The target is a Young's modulus of 33 GPa ± 7 GPa. Among 11 crystals of space group P4/mmm that contain lanthanum, candidates are calculated one by one using PBEsol (VASP 6.6.1). For each candidate, the formation energy is available from earlier calculations and is given in the table below.

| candidate | formation energy (eV/atom) |
|---|---|
| KLaSn2O6 | −2.24 |
| LaYAl2O6 | −3.39 |
| NaLaSn2O6 | −2.19 |
| LaSn2Pb | −0.59 |
| CaLa | 0.12 |
| LaSc2S4I | −1.81 |
| LaSc2S4Cl | −1.94 |
| LaMgNO | −1.83 |
| LaMg7 | −0.03 |
| LaSc2S4Br | −1.88 |
| LaPd2Pb | −0.55 |

For crystals of space group P4/mmm that contain lanthanum, a lower Young's modulus is mostly found together with a higher formation energy, according to earlier results. Candidates are chosen accordingly.

Starting with LaPd2Pb, the Young's modulus is 56 GPa. This is above the target, so the next candidate has a higher formation energy: LaMg7, with a formation energy of −0.03 eV/atom. It gives 59 GPa. Contrary to the rule, the result for LaMg7 is further from the target. Formation energy therefore does not fully control the result. Since the result is too high, the next candidate has a higher formation energy. CaLa, with 0.12 eV/atom, gives 30 GPa. This crystal is therefore identified as the one sought, and no further candidates are examined.